# Matching a wanted effective electron mass across crystals that contain yttrium

Which of 14 crystals that contain yttrium has an effective electron mass of 0.64 mₑ, within 0.05 mₑ? We calculate the effective electron mass for one candidate at a time, with WC in FLEUR MaX-R8.1. All structures are first relaxed with PBE. Only then do we compute the values. Earlier work gives us the band gap for all candidates. The table collects them.

```
candidate                 band gap (eV)
LiYTe2 (R3m)                       1.50
YAlN2 (R-3m)                       0.65
YSc2InN4 (P2/m)                    0.75
YAlN2 (P3m1)                       1.89
YScAlN3 (P3m1)                     0.31
YScIn2N4 (Pmm2)                    1.25
YBiTeO2 (I4mm)                     0.67
KYF4 (R-3m)                        7.15
YAlO3 (cubic perovskite)           2.79
YScAlInN4 (Pmm2)                   1.34
Y2ScInN4 (R-3m)                    0.80
LiYF4 (R-3m)                       6.76
LaYAl2O6 (R32)                     4.49
Y2ScInN4 (I4/mmm)                  0.44
```

We draw on earlier results for crystals that contain yttrium. In these, a larger band gap mostly means a larger effective electron mass. That steers the choice.

1. YAlN2 (R-3m) goes first. It gives 0.32 mₑ.
2. We need a higher value, so we move to a larger band gap. LiYTe2 has 1.50 eV and gives 2.44 mₑ.
3. Fit a straight line to the last two results. The target sits at a band gap of about 0.78 eV. Y2ScInN4 (R-3m), with 0.80 eV, is the best match left and yields 0.40 mₑ.
4. The value falls short. We choose YScAlInN4, whose band gap of 1.34 eV is larger. The calculation yields 0.67 mₑ.

This is the crystal we are looking for, so the search ends.